We searched 10 films that contain barium for an ionisation energy of 4.23 eV within 0.20 eV, running PBE in Quantum ESPRESSO on one candidate at a time.

Values of band gap for all candidates were already available from earlier calculations:

| candidate | crystal structure | film | band gap (eV) |
|---|---|---|---|
| BaWO4(001) | I4_1/a | 9.7 Å | 4.5 |
| BaPSe3(010) | P2_1/c | 8.1 Å | 0.1 |
| Ba4In2Te2S5(100) | P4/mbm | 12.7 Å | 2.1 |
| BaBrCl(100) | P4/nmm | 12.3 Å | 4.8 |
| Ba2Sr3O5(001) | – | 13 Å, Ba at the surface | 1.2 |
| Ba2YNbO6(110) | Fm-3m | 12.0 Å | 2.5 |
| Ba2S3(110) | I4_1md | 6.5 Å | 1.7 |
| Ba2Sn(010) | Pnma | 11.4 Å | 0.2 |
| BaCd2Sb2(11-20) | P-3m1 | 4.9 Å | 1.1 |
| BaHfBiSb(11-20) | R3m | 4.4 Å | 0.8 |

We relied on a trend seen earlier for films that contain barium, where those with a larger band gap mostly also had a higher ionisation energy.

1. First, BaHfBiSb(11-20) was calculated and gave 3.99 eV.
2. This was too low, so the next candidate had a larger band gap: BaCd2Sb2(11-20), at 1.1 eV. It gave 4.14 eV.

That matched the target of 4.23 eV, so the search stopped after two runs.